For SiC5 (P3m1), we look for the biaxial strain in the (0001) plane that brings the minimum direct gap to 3.16 eV, allowing a deviation of 0.01 eV, and we do so by running PBEsol calculations in VASP 6.6.1. The calculations, however, can be carried out only at -1.5, -0.75, 0, +0.75 and +1.5 %, so any answer has to come from among these settings.

Starting at 0 %, we obtain 3.05 eV. This is too low, and a single run does not tell us which way to move, so we make a second run at -1.5 %. It gives 2.87 eV.

Fitting a straight line to the last two points, we expect the target at about +0.92 %, so the next run is at +0.75 %, the nearest available setting. It yields 3.12 eV. Since the last step helped but did not reach the target, we go further, to +1.5 %, where the calculation gives 3.18 eV. The target of 3.16 eV falls between the results for +0.75 % and +1.5 %, two adjacent settings, and neither is close enough to count. We therefore report the closer one, +1.5 %, with 3.18 eV, and note that a linear estimate puts the target at about +1.25 %.